## Which of the crystals that contain scandium has the wanted transverse speed of sound

There are 13 crystals that contain scandium to choose from. We look for one with a transverse speed of sound of 3.362 km/s, within 0.100 km/s, calculating one candidate at a time with PBEsol in VASP.

We know the mean atomic mass of all candidates beforehand. It is given in the table.

| candidate | structure | mean atomic mass (u) |
|---|---|---|
| ScCu2Si2 | I4/mmm | 45.6 |
| ScInN2 | C2/m | 46.9 |
| ScAlN2 | Pmmn | 25.0 |
| YScInN3 | Pmmm | 48.5 |
| ScGaAsP | P3m1 | 55.1 |
| LiSc2Rh | Heusler | 49.9 |
| LuScO3 | R3m | 53.6 |
| LuY2ScO6 | P-6m2 | 49.4 |
| ScAlAs2 | P3m1 | 55.4 |
| Sc4NiPd3Sb4 | P-43m | 87.1 |
| Y3Sc2AlN6 | P2/m | 39.0 |
| MgSc4ZnO8 | F-43m | 28.4 |
| LaSc3As4 | Pm-3m | 71.7 |

Among crystals that contain scandium, a higher mean atomic mass has in earlier results mostly gone together with a lower transverse speed of sound. The search draws on this tendency. Starting with LuScO3, we obtain 3.025 km/s. The value lies below the target. A lower mean atomic mass is called for, and LuY2ScO6, at 49.4 u, gives 3.396 km/s. The tolerance is satisfied. The search ends with this crystal.